The goal is the pressure at which WMoSe2S2 (R3m) has a minimum direct gap of 1.59 eV, to within 0.01 eV. Runs use RPBE in PySCF 2.15.1. Structures come from an earlier relaxation with PBE+D3(BJ). Runs are only possible at the settings 0, 1, 2 and 3 GPa.

The first run, at 2 GPa, gives 1.56 eV.

The value is too low. With a single point the direction is unclear, so we try 3 GPa, which gives 1.59 eV.

This matches the target of 1.59 eV within tolerance. The search stops after two runs.